Our aim is a minimum direct gap of 4.5 eV for MgO (rock salt), within 0.1 eV, by choosing the biaxial strain in the (110) plane. We find the right setting through LDA calculations done with VASP. Keep in mind that runs are possible at 0, +1.2, +2.4 and +3.6 % and at no other settings.

The first run, at 0 %, gives 5.0 eV.

Too high at the first, end-of-range setting. That leaves settings on one side only. The next, +2.4 %, gives 4.5 eV. With this, the target of 4.5 eV is met within the tolerance, and we stop.